**The volume per atom across crystals of space group I4_1/amd and the search for a target value**

The task is to find, among 11 crystals of space group I4_1/amd, a crystal whose volume per atom is 32.179 Å³, within 0.400 Å³. Each candidate is calculated in turn with PBEsol as implemented in Quantum ESPRESSO.

As a guide, the known values of the mean atomic mass are listed below for each candidate.

| candidate | mean atomic mass (u) |
|---|---|
| HfNbC2 | 73.9 |
| MoB2 | 39.2 |
| YInN2 | 57.9 |
| YPO4 | 30.6 |
| TiV | 49.4 |
| NbB2 | 38.2 |
| TiNb | 70.4 |
| Bi | 209.0 |
| TiTa | 114.4 |
| TiB | 29.3 |
| Ge | 72.6 |

Earlier results for crystals of space group I4_1/amd show a tendency for the volume per atom to be larger when the mean atomic mass is higher. This is used to guide the selection. The search begins with HfNbC2. Its volume per atom is 11.581 Å³. The value falls short of the target, so we turn to a higher mean atomic mass and calculate Bi (209.0 u), which yields 32.440 Å³. The search thus ends with this crystal, which meets the target within the tolerance.